## Tuning the density of Lu4Ti3O12 (R-3) through the biaxial strain in the (0001) plane

The aim is to find the biaxial strain in the (0001) plane at which the density of Lu4Ti3O12 (R-3) reaches 8.38 g/cm³ within 0.01 g/cm³. Each run uses PBEsol in VASP. Only the settings -3, -2, -1 and 0 % are available for calculation.

Run 1 is at 0 % and gives 8.25 g/cm³. The last result was too low. The relevant physical fact is that stretching a crystal usually lowers its density. Accordingly, -1 % was chosen next. This run gave 8.32 g/cm³. The last two runs, joined by a straight line, point to about -1.9 %. The closest available setting, -2 %, gives 8.38 g/cm³. This is within the tolerance. The search is complete.